Candidate by candidate, PBEsol calculations in VASP 6.6.1 test 16 films with (11-20) faces for an ionisation energy within 0.10 eV of 6.65 eV. Each candidate's band gap comes from earlier calculations and appears in the table below.

| candidate | crystal structure | film | band gap (eV) |
|---|---|---|---|
| Ga4CdAs4S(11-20) | R3m | 8.0 Å | 1.2 |
| MgBeSe2(11-20) | P3m1 | 5.8 Å | 2.7 |
| TiSiC2(11-20) | P6_3mc | 6.3 Å | 0.7 |
| ZnGeN2(11-20) | P3m1 | 4.8 Å | 0.6 |
| Ga2AsP(11-20) | P3m1 | 3.9 Å | 1.8 |
| YTlS2(11-20) | R-3m | 7.9 Å | 1.8 |
| Li4CuAuSb2(11-20) | R3m | 11.3 Å | 0.2 |
| Sr2PH(11-20) | P3m1 | 6.6 Å | 1.0 |
| AlSb(11-20) | wurtzite | 10.9 Å | 1.1 |
| Mg2PCl(11-20) | P-6m2 | 4.5 Å | 1.9 |
| AlGaInAs3(11-20) | P3m1 | 6.2 Å | 0.3 |
| PbSbAsO6(11-20) | P312 | 5.1 Å | 2.8 |
| Mg4TeS3(11-20) | P3m1 | 4.2 Å | 2.6 |
| BeO(11-20) | wurtzite | 10.8 Å | 6.1 |
| TaSi3C4(11-20) | P3m1 | 6.3 Å | 0.4 |
| AlGaCu2O4(11-20) | P-3m1 | 4.4 Å | 0.9 |

Earlier data on films with (11-20) faces suggest that the band gap and the ionisation energy rise together: a larger band gap mostly comes with a higher ionisation energy. The choice of candidates follows this.

We begin with Ga4CdAs4S(11-20), which gives 5.16 eV. That is too low, so we pick a crystal with a larger band gap: PbSbAsO6(11-20), with 2.8 eV. It gives 6.72 eV. That matches the target of 6.65 eV, and the search ends after two runs.